Which strain along [0001] under uniaxial stress gives Sc2AlBiO6 (R3) a uniaxial stress of -1.5 GPa? We accept results within 0.3 GPa. The calculations use Quantum ESPRESSO with PBEsol. Only a fixed set of settings can be used. These are -2, -1, +1 and +2 %.

The first setting is +2 %. It gives 3.1 GPa.

The last run gives a value that is too high. The next setting follows from the fact that more stretching needs more tensile stress. It is -1 %, and it gives -1.6 GPa.

The value matches -1.5 GPa within the tolerance, and no further run is needed.